Among 17 crystals of three elements, a crystal with an electronic permittivity of 2.66 ± 0.20 is sought. Candidates are calculated one by one with LDA in Quantum ESPRESSO 7.5. All structures had been relaxed with r2SCAN before these calculations. Earlier calculations give the following values of the band gap for the candidates.

| candidate | structure | band gap (eV) |
|---|---|---|
| BaTiO3 | P4mm | 1.77 |
| Li2ClF | P4/mmm | 6.18 |
| AlPO4 | I-4 | 5.68 |
| ZrHfO4 | P-4m2 | 4.21 |
| Ba2SrO3 | Cmcm | 2.52 |
| HfGe2N4 | I-42d | 2.58 |
| HfPbO3 | R3m | 3.00 |
| KNbO3 | P4mm | 1.53 |
| BaZrO3 | cubic perovskite | 3.10 |
| SnPbO3 | R3m | 1.10 |
| KTaO3 | cubic perovskite | 2.07 |
| KNbO3 | R3m | 2.29 |
| AlCuO2 | P6_3/mmc | 2.00 |
| CsNbO3 | P4mm | 1.58 |
| Sr2TiO4 | I4/mmm | 1.96 |
| Li2HfF6 | P-31m | 7.56 |
| PbTiO3 | P4mm | 1.77 |

For crystals of three elements, earlier results indicate that the electronic permittivity is mostly lower when the band gap is larger. This is used to select candidates.

1. The first candidate is CsNbO3. Its electronic permittivity comes out as 4.27.
2. The value is above the target. The next candidate, ZrHfO4, has a larger band gap (4.21 eV) and gives 5.28.
3. With ZrHfO4 the result moved away from the target. The dependence on band gap is only approximate, and further candidates are tried. Since the result exceeds the target, the search turns to Li2ClF, whose band gap is larger, at 6.18 eV. Its result is 2.61.

With a deviation from 2.66 inside the tolerance, this crystal is the one sought.